This search concerns In2BiSb (P4mm) and its density. The target is 7.974 g/cm³, with a tolerance of 0.020 g/cm³. The setting to vary is the biaxial strain in the (110) plane, and the runs use LDA in SIESTA. The available settings are limited to -2.4, -1.2, 0, +1.2 and +2.4 %.

The first run is at 0 %. It gives 8.210 g/cm³. At this point the value is too high. The relevant fact is that stretching a crystal usually lowers its density. This points to +1.2 % as the next setting. The run gives 8.097 g/cm³. A straight line through the two latest runs suggests about +2.5 %. The run is made at +2.4 %, the closest available setting. It gives 7.985 g/cm³. This is within the tolerance of the target. The search stops here.